## Screening crystals that contain cadmium for a chosen value of the band gap

Which of 12 crystals that contain cadmium has a band gap of 6.584 eV, within 0.200 eV, is settled here by calculating the candidates one after another with PBE0@PBE in GPAW 26.7.0. Relaxed structures were taken from a prior step with PBE. The following table gives the known mean atomic mass of every candidate.

| candidate | structure | mean atomic mass (u) |
|---|---|---|
| ZnCd2SeS2 | P3m1 | 72.2 |
| ZnCd2Te3 | I-4m2 | 112.2 |
| Zn3CdSeS3 | Cm | 60.5 |
| Cd5HgTe6 | P3m1 | 127.4 |
| Zn2CdSe3 | Imm2 | 80.0 |
| CaCd2As2 | P-3m1 | 82.9 |
| CdS | zinc blende | 72.2 |
| Cd2HgSeS2 | P3m1 | 94.8 |
| KCdCl3 | cubic perovskite | 51.6 |
| CdP2O6 | C2/c | 30.0 |
| Mg5CdTe5Se | P31m | 79.2 |
| CdF2 | Pnma | 50.1 |

For crystals that contain cadmium, earlier results indicate that a higher mean atomic mass usually comes with a smaller band gap. The search uses this as a guide. A first calculation for ZnCd2SeS2 yields 2.212 eV. Since the value is too low, a crystal with a lower mean atomic mass is chosen next. This is CdP2O6, with 30.0 u, and it gives 6.538 eV. The tolerance is satisfied, which identifies this crystal as the one the search was looking for.